# Crystals of space group Cmm2: identification of a crystal with a target volume per atom

Target: a volume per atom of 16.4 Å³, within 0.4 Å³. Candidates: 16 crystals of space group Cmm2. Method: PBEsol in VASP, one candidate per run. Candidates and their known mean atomic masses:

| candidate | mean atomic mass (u) |
|---|---|
| TiSiSn2O8 | 36.8 |
| Mn3Fe5 | 55.5 |
| Sc5In3N8 | 42.6 |
| SiGeSn2S8 | 49.6 |
| Ta2NbW3 | 167.7 |
| Hf2GeSnO8 | 56.4 |
| Zr2SiGeO8 | 34.3 |
| KEuCu5Pd5 | 86.7 |
| Ga3In5N8 | 56.0 |
| MgZn3Se2S2 | 55.3 |
| ZrWGe2O8 | 45.7 |
| Al5Cu4Ag3 | 59.4 |
| Zr2GeSnO8 | 41.8 |
| Al5Cu4Ir3 | 80.5 |
| HfTi2VO8 | 37.8 |
| Ti2GeSnO8 | 34.6 |

Among crystals of space group Cmm2, a higher mean atomic mass has mostly been found together with a larger volume per atom in earlier results. This trend is used to select candidates. First run: Mn3Fe5, with a volume per atom of 10.7 Å³. Too low. Moving to a higher mean atomic mass, the next run is KEuCu5Pd5 (mean atomic mass 86.7 u), with a result of 16.5 Å³. The crystal therefore matches the target, and no further candidates are needed.